A search of crystals of space group Fm-3m that contain oxygen for a chosen band gap

Which of 9 crystals of space group Fm-3m that contain oxygen comes to a band gap of 1.960 eV, give or take 0.050 eV? To find out, PBEsol calculations in FLEUR MaX-R8.1 are run for one candidate at a time. Structural relaxation was done separately, with LDA, prior to the calculations reported here. The mean atomic mass of every candidate is already known and is listed below.

```
candidate,mean atomic mass (u)
ScTaGe2O6,46.72
SrTi2PbO6,48.65
SrZr2PbO6,57.33
SrCaTi2O6,31.94
TaAlGe2O6,44.92
SrHf2PbO6,74.78
Ba2ZrTiO6,50.97
BaSrTi2O6,41.67
BaTi2PbO6,53.63
```

For crystals of space group Fm-3m that contain oxygen, earlier calculations indicate that where the mean atomic mass is higher, the band gap is mostly larger as well. This trend steers the search. First to be calculated is Ba2ZrTiO6, which comes out at 2.437 eV. That is too high, so a crystal with a lower mean atomic mass is chosen next: BaSrTi2O6, whose mean atomic mass is 41.67 u. It gives 1.857 eV. A straight line through the last two results puts the target at a mean atomic mass of about 43.32 u. Of the candidates left, TaAlGe2O6 comes nearest, at 44.92 u, and gives 1.972 eV. With this the result falls inside the tolerance, which identifies the crystal that was looked for.